This search examines 10 crystals that contain silver for an extinction coefficient at 589 nm of 1.52, with a tolerance of 0.06. Each candidate is calculated individually with r2SCAN, using VASP 6.6.1.

The band gap of each candidate is known from earlier calculations and is listed below.

<table>
<tr><th>candidate</th><th>band gap (eV)</th></tr>
<tr><td>ScAg2SbS4 (P2/m)</td><td>0.536</td></tr>
<tr><td>NaAlAgBS4 (I-4)</td><td>2.750</td></tr>
<tr><td>ScInAg2S4 (P2/m)</td><td>1.328</td></tr>
<tr><td>Ga4InAg3S8 (P4/m)</td><td>0.507</td></tr>
<tr><td>Ag4TeS5 (I4/m)</td><td>0.000</td></tr>
<tr><td>Sc2CuAgS4 (I-4)</td><td>1.534</td></tr>
<tr><td>CaAgAuSiS4 (C2)</td><td>1.132</td></tr>
<tr><td>CuAgHgSiSe4 (I-4)</td><td>0.164</td></tr>
<tr><td>Mg4GaInAg2S8 (Amm2)</td><td>2.443</td></tr>
<tr><td>Ca2AgAu3Si2S8 (P2)</td><td>1.343</td></tr>
</table>

In earlier results for crystals that contain silver, the crystals with a larger band gap mostly have a lower extinction coefficient at 589 nm. The search makes use of this.

For Ga4InAg3S8, the first candidate, the extinction coefficient at 589 nm comes out as 0.23. Since the result is too low, the search moves to a smaller band gap. The candidate Ag4TeS5, whose band gap is 0.000 eV, gives 1.49. This result matches the target within the tolerance, so the crystal is the one being looked for. The search required two runs.